# Band gap among crystals that contain aluminium

In this part we want to find which of 13 crystals that contain aluminium has a band gap of 3.31 eV, within 0.10 eV. The band gap is calculated for one candidate at a time with HSE06@PBE in GPAW. Before these calculations, the crystal structures had been relaxed with PBEsol. The table below lists the mean atomic mass of each candidate, which we already know.

| candidate | structure | mean atomic mass (u) |
|---|---|---|
| Na3AlSiSe | Ima2 | 33.8 |
| Al4N3F3 | C2 | 20.7 |
| Al2Ga3P5 | Imm2 | 41.8 |
| Li3Al2GaO6 | C2/m | 20.0 |
| SrZrAl2O6 | P4/mmm | 32.9 |
| AlGaH6 | Imma | 12.8 |
| AlGa5In2N8 | Cm | 44.8 |
| AlIn2As3 | Cc | 80.2 |
| Al7InN8 | P4/mmm | 26.0 |
| Al4SbAsP2 | I-4 | 45.8 |
| AlGa5Sb6 | R3 | 92.2 |
| Al3GaSb3P | Cm | 68.4 |
| Al2Ga3InN6 | P31m | 38.5 |

Previous results for crystals that contain aluminium suggest that the mean atomic mass and the band gap tend to move in opposite directions: a higher mean atomic mass mostly means a smaller band gap. We let this guide our choice. The first candidate is Li3Al2GaO6, and its band gap comes out as 6.99 eV. Since this is too high, the next candidate should have a higher mean atomic mass. We chose AlIn2As3 (80.2 u) and got 1.05 eV. This is lower than we want, so we went to Al4SbAsP2, whose mean atomic mass of 45.8 u is lower. We get 1.82 eV. The result is too low. Al7InN8, with a mean atomic mass of 26.0 u, is a candidate with a lower mean atomic mass, and it gives 3.59 eV. Drawing a straight line through the two latest results, we expect the target near a mean atomic mass of 29.1 u. The closest remaining candidate is SrZrAl2O6 at 32.9 u, which gives 3.65 eV. This goes against the rule of thumb: SrZrAl2O6 takes us further from the target. Clearly the mean atomic mass does not decide everything, so we continued. Going to a higher mean atomic mass because the value is too high: Al2Ga3InN6, mean atomic mass 38.5 u, result 3.35 eV. Since this is within the tolerance of the target, we can stop here.